Target mean nearest-neighbour distance 2.4565 Å, tolerance 0.0400 Å, among 11 crystals that contain gallium. Calculations one candidate at a time, r2SCAN+D3(BJ) in VASP.

Each candidate's mean atomic mass is already available:

| candidate | structure | mean atomic mass (u) |
|---|---|---|
| GaSbTeSe2 | C2/m | 95.4 |
| Ga3InS4 | Cm | 56.5 |
| GaInO3 | Cmc2_1 | 46.5 |
| GaAlP2 | Cm | 39.7 |
| Ga2SeS | P3m1 | 62.6 |
| GaSe | P-6m2 | 74.3 |
| GaCuI4 | P2/m | 106.8 |
| GaSbTe2Se | R3m | 105.1 |
| Ga2PN | P-6m2 | 46.1 |
| Ga4Tl4Se7S | P3m1 | 105.1 |
| Ga2CdSiO6 | P-6m2 | 37.6 |

The choice of candidate relies on earlier results for crystals that contain gallium, in which a higher mean atomic mass mostly came with a larger mean nearest-neighbour distance. Starting with Ga2CdSiO6, the mean nearest-neighbour distance comes out as 1.8640 Å. Since the value is below the target, GaSbTeSe2 follows, with its higher mean atomic mass of 95.4 u. It gives 2.6934 Å. From a linear estimate the target lies at a mean atomic mass of about 78.9 u. GaSe, with 74.3 u, comes nearest of those left and gives 2.4432 Å. GaSe meets the target with 2.4432 Å, after three runs.